**Adjustment of biaxial strain in the (001) plane toward a set mean nearest-neighbour distance for AlCuAgPt (Pmmm)**

The mean nearest-neighbour distance of AlCuAgPt (Pmmm) was to be brought to 2.6115 Å, within 0.0040 Å, by choosing the biaxial strain in the (001) plane. Each run used PBEsol in GPAW 26.7.0. Runs were possible only at -1, 0, +1 and +2 %.

At +1 %, the first run gave 2.6671 Å.

The value so far was too high. Since stretching a crystal usually moves its atoms apart, the next run used 0 %, which gave 2.6408 Å.

A straight line through the last two runs reached the target at about -1.1 %. The nearest available setting, -1 %, gave 2.6143 Å.

The result fell inside the tolerance, so no further runs were made. The search took three runs.